To find a crystal among 10 crystals that contain phosphorus whose maximum zone-centre phonon frequency without LO shift is 350.6 cm⁻¹, within 20.0 cm⁻¹, we run SevenNet-0 calculations in SevenNet for one candidate at a time. For each candidate, the mean atomic mass is known in advance, as listed here.

| candidate | structure | mean atomic mass (u) |
|---|---|---|
| Li2TaNbP2I2 | P-6m2 | 75.4 |
| CaYPS | P4/mmm | 48.0 |
| Y4P3F3 | P2/m | 50.6 |
| AgP2 | P2_1/c | 56.6 |
| Zr10Al3P3 | P-62m | 67.9 |
| Ga3SbAsP | Imm2 | 72.8 |
| Na2PNO6 | Pm | 18.7 |
| InBP2 | P-4m2 | 46.9 |
| Al4SbPN2 | P3m1 | 36.1 |
| Sr2InPO6 | Fm-3m | 41.7 |

Earlier results for crystals that contain phosphorus show that those with a higher mean atomic mass mostly have a lower maximum zone-centre phonon frequency without LO shift. This guides the choice of the next candidate.

1. The first candidate is Sr2InPO6, and its maximum zone-centre phonon frequency without LO shift comes out as 866.9 cm⁻¹.
2. Since the result is too high, we move to Ga3SbAsP, whose mean atomic mass of 72.8 u is higher. Its result is 311.2 cm⁻¹.
3. Joining the two most recent results by a straight line, the target should lie at a mean atomic mass of roughly 70.6 u. We therefore try Zr10Al3P3 (67.9 u) and obtain 305.5 cm⁻¹.
4. With Zr10Al3P3 the result moved away from the target, so the mean atomic mass does not account for everything. Being below the target, this points to a lower mean atomic mass, so we try AgP2 at 56.6 u. It yields 345.1 cm⁻¹.

This is the crystal we wanted, and the search ended after four runs.